Task: find the pressure at which the longitudinal speed of sound of CdF2 (fluorite) reaches 5.5 km/s, within 0.1 km/s. Calculations with PBEsol in VASP. Runs are available only at 0, 2.5, 5 and 10 GPa.

At 0 GPa: 4.9 km/s.

Result of the first run is below the target. That run already sat at the limit of the range, so the search can only move one way. 5 GPa gives 5.2 km/s.

From a linear fit to the last two runs, target near 10.0 GPa. Closest setting 10 GPa gives 5.5 km/s.

That meets the tolerance. No further runs needed.